## Screening crystals of the NiAs type for a target density

The question was which of 14 crystals of the NiAs type had a density of 5.958 g/cm³, within 0.500 g/cm³. I calculated the density for one candidate at a time with r2SCAN in the unnamed plane-wave code.

Here is the mean atomic mass for each candidate, which was known beforehand.

| candidate | mean atomic mass (u) |
|---|---|
| BeS | 20.5 |
| GaSb | 95.7 |
| BN | 12.4 |
| ZrB | 51.0 |
| BaTe | 132.5 |
| MgS | 28.2 |
| WO | 99.9 |
| SrO | 51.8 |
| KF | 29.0 |
| MgTe | 76.0 |
| ZnS | 48.7 |
| BaO | 76.7 |
| TaN | 97.5 |
| NiSb | 90.2 |

I relied on a trend seen in earlier results for crystals of the NiAs type: a higher mean atomic mass mostly came with a higher density. I started with ZnS, which gave 4.932 g/cm³. Since the value was too low, I went for ZrB, with a higher mean atomic mass of 51.0 u. It came out at 5.728 g/cm³. Since that was close enough to 5.958 g/cm³, this crystal was the one sought.